Search of crystals that contain vanadium for a target formation energy

The search covers 10 crystals that contain vanadium. Target: a formation energy of -2.3954 eV/atom, tolerance 0.0800 eV/atom. Each candidate is calculated separately with PBEsol in VASP 6.6.1. Mean nearest-neighbour distance for each candidate, from earlier calculations:

```
candidate	structure	mean nearest-neighbour distance (Å)
NbV3C2N2	Pmm2	2.0812
Ca3NbVO8	Cm	1.8888
LiVO2	R-3m	2.0077
VPb2BiO6	Pmm2	2.0172
VCu8	I4/mmm	2.5266
VAlFe2	Heusler	2.4420
NbVAsP	Imm2	2.4440
LaV2BiO8	I-4m2	1.8332
TiTa2V2C5	I4/mmm	2.0914
VGaO4	P-42_1m	1.8128
```

The choice of candidate follows a trend seen in earlier results for crystals that contain vanadium. There, a larger mean nearest-neighbour distance mostly comes with a higher formation energy.

LaV2BiO8 is calculated first. Its formation energy is -2.5814 eV/atom.

To raise the value, a crystal with a larger mean nearest-neighbour distance is taken: Ca3NbVO8, at 1.8888 Å. Its result is -2.9323 eV/atom.

The value for Ca3NbVO8 is further from the target than before, which the rule of thumb does not predict. Other factors besides the mean nearest-neighbour distance apply, and the search proceeds. Since the value falls short of the target, VPb2BiO6 is chosen next for its larger mean nearest-neighbour distance of 2.0172 Å. Result: -1.5856 eV/atom.

Joining the last two results by a straight line gives a mean nearest-neighbour distance of roughly 1.9400 Å for the target. The closest candidate left is LiVO2, with 2.0077 Å. It gives -2.3432 eV/atom.

This crystal is the one sought. The search is complete.